Take Ti2CdPb (Pmmm). We change its biaxial strain in the (001) plane until the volume per atom is 19.671 Å³, within 0.040 Å³. The calculations are PBE, done in the unnamed code. The catch is that runs exist for -1.5, -0.75, 0, +0.75 and +1.5 % and for nothing in between.

We start at 0 %. The result is 19.884 Å³.

Right now we are too high. From physics, stretching a crystal usually gives it more volume. So the next run should use -1.5 %. That run gives 19.518 Å³.

The last two runs define a straight line. That line reaches the target around -0.87 %. So we go to -0.75 %, which gives 19.697 Å³.

That is close enough to the target. The search took three runs.